**Biaxial strain in the (110) plane and the volume per atom of WSnO4 (P4/mmm)**

We look for the biaxial strain in the (110) plane that brings the volume per atom of WSnO4 (P4/mmm) to 10.403 Å³ (tolerance 0.040 Å³), calculating with PBE in VASP. Only the settings -2.4, -1.2, 0, +1.2 and +2.4 % are available for runs.

The first run, at 0 %, gives 10.826 Å³. Stretching a crystal usually gives it more volume. With the value so far too high, the search continues at -2.4 %, which yields 10.412 Å³. With this result inside the tolerance, the search is complete.